## Search over share of F replaced by Cl for a target maximum zone-centre vibration frequency of BaF2 (fluorite)

Calculations with PET-OMAD-S in UPET 0.3.1 were used to find at which share of F replaced by Cl the maximum zone-centre vibration frequency of BaF2 (fluorite) came to 214.41 cm⁻¹, within 5.00 cm⁻¹. Runs were possible only at 0, 25, 62.5, 75 and 100 %.

The search began at 0 %, which gave 307.29 cm⁻¹. Starting from an extreme setting gave a value that was too high. With every remaining setting on one side, 62.5 % was tried next, and the result was 214.07 cm⁻¹. That value was close enough to 214.41 cm⁻¹, and the search stopped there, having taken two runs.